### Mean nearest-neighbour distance of Fe (bcc) as a function of thickness of a film with (001) faces

At which thickness of a film with (001) faces does the mean nearest-neighbour distance of Fe (bcc) reach 2.4865 Å, within 0.0004 Å? This is determined by calculations with EAM in LAMMPS 22 Jul 2025. No settings other than 4.3, 9.9, 15.6 and 21.3 Å were considered in the calculations.

The value obtained in the first run, at 9.9 Å, is 2.4891 Å. This is too high, and the direction cannot be told from one run, so a second run is made at 4.3 Å, giving 2.5112 Å. Since the last step was in the wrong direction, the next run is made at 15.6 Å, on the opposite side. It yields 2.4865 Å. This value lies within the tolerance, so the search was concluded after three runs.